To find the pressure giving Ga2O3 (R-3c) a band gap of 2.89 eV (tolerance 0.01 eV), a series of PBEsol calculations was carried out in Quantum ESPRESSO. Results can only be obtained for 0, 1.5, 3 and 6 GPa.

At 0 GPa, the first calculation gives 2.75 eV. A value below the target from the first run, taken at an end of the range, leaves only one direction open. Next in that direction is 1.5 GPa, with a result of 2.82 eV.

A linear estimate from the last two runs puts the target at roughly 3.0 GPa. The closest setting available is 3 GPa, and it gives 2.89 eV. This meets the target within the tolerance, so the search is complete after three runs.